The aim is to find the biaxial strain in the (110) plane that brings the mean nearest-neighbour distance of ScAl3 (Cu3Au type) to 2.917 Å, within 0.007 Å. We answer this with revPBE in SIESTA 5.4.2. The available settings are limited to -4.5, -3, -1.5 and 0 %.

The first run, at -3 %, gives 2.829 Å. So far the result is too low. From physics, stretching a crystal usually moves its atoms apart. This points to -1.5 %, and the run gives 2.873 Å. The last two runs define a straight line that meets the target at about 0.0 %. We therefore calculate at 0 %, the nearest option, which gives 2.917 Å. The search therefore ends after three runs, since the result falls within the tolerance.